The goal: among 12 crystals of space group Cm, find a minimum direct gap of 1.930 eV. Within 0.060 eV is fine. The minimum direct gap comes from PBE, run in VASP 6.6.1, candidate by candidate.

Earlier calculations gave the mean nearest-neighbour distance for every candidate. The table lists them.

```
candidate    mean nearest-neighbour distance (Å)
MgCdSn2O6                                 2.0537
AlGa4P5                                   2.3824
Ca2Mg4Bi3P                                2.8579
VGaSb4O10                                 1.9003
GeSnS2                                    2.6076
Al2Ga2AsP3                                2.3948
Ca2Mg4Bi3Sb                               2.9939
MgCd3O4                                   2.1095
Al2SbP                                    2.4644
Ca2Mg4Bi3As                               2.9016
MgZn2GeO4                                 1.9569
Y5GaN6                                    2.2000
```

For crystals of space group Cm, a larger mean nearest-neighbour distance mostly goes with a smaller minimum direct gap. That is what earlier results show. So it guides our choice.

The first run is AlGa4P5, and it gives 1.828 eV. The value is too low, so we move to a smaller mean nearest-neighbour distance. We take Y5GaN6 (2.2000 Å) and get 1.008 eV. With Y5GaN6 we drifted away from the target. So there's more to it than the mean nearest-neighbour distance. Let's continue. To bring the result up, VGaSb4O10 is calculated next, with a smaller mean nearest-neighbour distance of 1.9003 Å. It gives 2.192 eV. A linear estimate from the last two results says: mean nearest-neighbour distance near 1.9666 Å. The nearest candidate left is MgZn2GeO4, with 1.9569 Å. Result: 1.940 eV. This crystal fits. The search ends here.